## Dependence of the minimum direct gap of BaZr2PbO6 (I4mm) on biaxial strain in the (001) plane

For BaZr2PbO6 (I4mm), the biaxial strain in the (001) plane is sought at which the minimum direct gap equals 3.13 eV, with a tolerance of 0.02 eV. The values are obtained from calculations with PBEsol in SIESTA 5.4.2. Only the settings -1.6, -0.8, 0, +0.8 and +1.6 % are accessible to calculation.

The search begins at 0 %, where the result is 3.26 eV. This value is too high, and a single run does not indicate in which direction to proceed. A second run is therefore made at −1.6 %, giving 3.44 eV.

Drawing a straight line through the two most recent runs gives an estimate of about +1.16 %. Of the available settings, +0.8 % lies nearest, and the run there gives 3.19 eV. A linear estimate based on the last two results places the target near +1.38 %. The run is therefore made at +1.6 %, the closest available setting, and yields 3.12 eV. The value falls within the accepted tolerance, which brings the search to an end after four runs.